Which of 11 crystals that contain fluorine reaches a density of 4.212 g/cm³, within 0.100 g/cm³? To answer this, I computed the density of one candidate at a time with MS2 in GPAW. I list below the mean atomic mass of each candidate, which is known in advance.

```
candidate	mean atomic mass (u)
RbSrCO3F (P-6m2)	36
Ag2SiF6 (Fm-3m)	40
KZnF3 (cubic perovskite)	32
CaF2 (fluorite)	26
SrF2 (fluorite)	42
Cs2SiF6 (Fm-3m)	45
BaF2 (fluorite)	58
CuBiNF (P3m1)	76
KCdF3 (cubic perovskite)	42
ScHF2 (P4/mmm)	21
NaCaF3 (cubic perovskite)	24
```

Among crystals that contain fluorine, a higher mean atomic mass has in earlier calculations mostly gone together with a higher density, and I relied on this to choose the next candidate.

The search opened with ScHF2, which yielded 2.201 g/cm³. The value falls short of the target. I therefore chose a candidate with a higher mean atomic mass, namely SrF2 (42 u), and obtained 4.257 g/cm³. The crystal thus meets the criterion, and the search was complete after two runs.